A search among crystals of space group I-42d for a chosen minimum optical phonon frequency

My question here is which of 9 crystals of space group I-42d reaches a minimum optical phonon frequency of 67 cm⁻¹, with a tolerance of 6 cm⁻¹. I answered it by calculating candidates one after another with PBEsol in Quantum ESPRESSO. The table below gives the mean nearest-neighbour distance for each candidate, as obtained in earlier calculations.

```
candidate  mean nearest-neighbour distance (Å)
LiAlS2                                   2.300
MgSiSb2                                  2.637
SiTe2                                    2.528
BSi2As                                   2.112
Ge2SiN4                                  1.774
MgSiP2                                   2.321
InBN2                                    1.746
InAlN2                                   1.965
MgSiN2                                   1.840
```

Among crystals of space group I-42d, a larger mean nearest-neighbour distance has mostly gone together with a lower minimum optical phonon frequency in earlier results, and I let this guide my choice.

A first calculation, for Ge2SiN4, gives 170 cm⁻¹. As the value is too high, I went on to LiAlS2, whose mean nearest-neighbour distance of 2.300 Å is larger. The calculation gives 126 cm⁻¹. Since the value exceeds the target, the next candidate should have a larger mean nearest-neighbour distance. I chose SiTe2 (2.528 Å) and obtained 40 cm⁻¹. Since the value falls short of the target, the next candidate should have a smaller mean nearest-neighbour distance. I chose MgSiP2 (2.321 Å) and obtained 115 cm⁻¹. The search therefore ends without a match. Taken together with the rule I followed in choosing candidates, the results so far place the wanted crystal at a mean nearest-neighbour distance between 2.321 Å and 2.528 Å, yet none of the candidates I have not tried falls in that interval. The nearest result came from SiTe2, at 40 cm⁻¹.